At which pressure does the Fermi velocity of MgAu (CsCl type) reach 13.052 ×10⁵ m/s, within 0.010 ×10⁵ m/s? PBE calculations in GPAW answer this. Calculations are available only at the following settings: 0, 4, 8 and 12 GPa.

The first run, at 0 GPa, gives 12.980 ×10⁵ m/s. A value that is too low at an extreme setting leaves one direction open. The search moves to 8 GPa, which gives 13.126 ×10⁵ m/s. A straight line through the two latest runs gives about 3.9 GPa. Rounded to the nearest setting, 4 GPa, the run yields 13.058 ×10⁵ m/s. This is within the tolerance, which ends the search after three runs.